Finding the biaxial strain in the (001) plane that gives HfGa3Ni12 (P4/mmm) a set density

Find, with LDA in VASP, the biaxial strain in the (001) plane that gives HfGa3Ni12 (P4/mmm) a density of 10.201 g/cm³ within 0.009 g/cm³. The calculations can be run at -1, 0, +1 and +2 % and at no other setting.

The first run, at +1 %, gives 10.252 g/cm³. The value is too high. Since stretching a crystal usually lowers its density, the next setting is +2 %, which gives 10.198 g/cm³. The result is close enough to 10.201 g/cm³, so the search is complete after two runs. An interpolation between the runs gives about +1.94 % for exactly 10.201 g/cm³.